Setting the strain along [0001] under uniaxial stress to match a wanted maximum atomic spin moment for Nb4MnS8 (P6_3/mmc)

Goal of this workflow: a maximum atomic spin moment of 3.053 μB (within 0.010 μB) for Nb4MnS8 (P6_3/mmc), reached by adjusting the strain along [0001] under uniaxial stress. Each run is a PBEsol calculation in VASP. Calculations are possible at -3, -2, -1 and 0 %, and at no other settings.

Running at 0 % first, we obtain 3.127 μB.

With the first run at the end of the range already too high, every remaining candidate lies on one side. The workflow picks -1 % and obtains 3.049 μB. This is within the tolerance of the target, so the search stops here.